InN (zinc blende): adjusting biaxial strain in the (001) plane to reach a given mean nearest-neighbour distance

The aim is to find the biaxial strain in the (001) plane at which InN (zinc blende) has a mean nearest-neighbour distance of 2.142 Å to within 0.001 Å, using PBEsol in GPAW 26.7.0. Only -3, -2, -1 and 0 % can be used as settings for the runs.

A first calculation at -1 % yields 2.152 Å. The value so far is too high. Since stretching a crystal usually moves its atoms apart, the next run uses -2 %, which gives 2.147 Å. From the last two runs, a linear estimate gives roughly -3.0 %. The run at -3 %, the closest available, yields 2.142 Å. This is close enough to 2.142 Å, and the search ends after three runs.